The question is which of 13 crystals that contain aluminium has a minimum direct gap of 1.064 eV to within 0.100 eV. The minimum direct gap is obtained candidate by candidate from LDA calculations in CP2K.

For each candidate, the mean atomic mass is known in advance, as the following table shows.

\begin{tabular}{lr}
\hline
candidate & mean atomic mass (u) \\
\hline
Al5GaN6 (P31m) & 24.1 \\
Al2GaN3 (P3m1) & 27.6 \\
Al2AsP (Pmn2\_1) & 40.0 \\
Al3GaS6 (Cm) & 34.3 \\
AlGaInP3 (Imm2) & 50.7 \\
Al3GaSbAs3 (R3m) & 62.1 \\
InAlN2 (R3m) & 42.5 \\
Al3InAs4 (R3m) & 61.9 \\
Al2Ga2SbAs3 (Pm) & 67.5 \\
Al2In2As3P (Amm2) & 67.4 \\
AlGaB2N4 (Pmm2) & 21.8 \\
AlBAsN (P3m1) & 31.7 \\
YSc2Al2N5 (R-3m) & 30.3 \\
\hline
\end{tabular}

Since earlier results for crystals that contain aluminium show that a higher mean atomic mass mostly comes with a smaller minimum direct gap, we choose the next candidate with this in mind.

The first candidate is Al3GaS6, whose minimum direct gap comes out at 1.612 eV. The result is too high, so we pick InAlN2, which has a higher mean atomic mass of 42.5 u. Its calculation gives 0.981 eV. We have therefore found the crystal in question and can stop here.